For Ge3Sn (P3m1), the share of Ge replaced by Si is to be found at which the density equals 4.193 g/cm³ within 0.090 g/cm³. To this end, a series of calculations is performed in GPAW 26.7.0 with r2SCAN. Runs were possible at 0, 16.7, 66.7, 83.3 and 100 % only, and the discussion below is confined to these settings.

At 100 %, the initial calculation yields a value of 3.582 g/cm³.

With the initial run placed at the end of the range and its result lying below the target, every remaining candidate setting lies on a single side. Of these, 83.3 % is taken next, and it gives 3.914 g/cm³.

A linear estimate based on the last two runs places the target near 69 %. The closest setting that can be used is 66.7 %, and there the result is 4.235 g/cm³.

This is sufficiently close to the target value of 4.193 g/cm³, and the search ends here.